**Adjusting biaxial strain in the (001) plane to reach a chosen in-plane stress in In8As5P3 (Pm)**

At which biaxial strain in the (001) plane does the in-plane stress of In8As5P3 (Pm) come to 1.307 GPa, within 0.300 GPa? Calculations with r2SCAN, run in VASP, are used to settle this. Calculations are limited to a fixed set of settings, namely -2, -1, +1 and +2 %.

A first calculation at +2 % yields 2.398 GPa.

The latest result is too high. The next setting is taken from the side indicated by the fact that more stretching needs more tensile stress, so the search proceeds to -1 %, where the value is -1.360 GPa.

Drawing a straight line through the two most recent results puts the target near +1.1 %, so the next run uses the closest available setting, +1 %, and obtains 1.252 GPa.

This result lies within the tolerance around the target of 1.307 GPa, so the search stops here after three runs.